**A screen of films that contain silicon by ionisation energy**

Which of 11 films that contain silicon has an ionisation energy of 7.9 eV, within 0.1 eV? The ionisation energy is calculated for one candidate at a time. The calculations use PBE in CP2K 2026.2. The structures came from an earlier relaxation. That relaxation used PBEsol. The band gap of every candidate is known from earlier calculations. Here they are.

| candidate | crystal structure | film | band gap (eV) |
|---|---|---|---|
| SiGe4Sn(010) | Imm2 | 8.2 Å, H-capped | 0.8 |
| MgSiN2(11-20) | P3m1 | 6.2 Å | 1.9 |
| ZrSiO4(110) | I4_1/amd | 4.7 Å | 4.0 |
| HfSiC2(11-20) | R3m | 8.2 Å | 0.8 |
| Si6Ge3C(010) | Cm | 3.8 Å | 0.7 |
| SiO2(100) | rutile | 8.4 Å | 4.7 |
| Al2CuSiN4(11-20) | P-6m2 | 6.3 Å | 0.5 |
| NaSi2N3(110) | Cmc2_1 | 9.5 Å | 3.2 |
| ZnSiN2(100) | Pna2_1 | 13.1 Å | 2.2 |
| Ge2SiN4(010) | P2_1/m | 6.0 Å | 1.5 |
| HfSiO4(110) | I4_1/amd | 7.0 Å | 4.3 |

For films that contain silicon, earlier results link two properties. When the band gap is larger, the ionisation energy is mostly higher. The search follows this trend.

ZnSiN2(100) is calculated first. The result is 5.6 eV.

The value is too low. The next crystal, HfSiO4(110), has a larger band gap: 4.3 eV. It gives 7.9 eV.

This is the crystal we were looking for.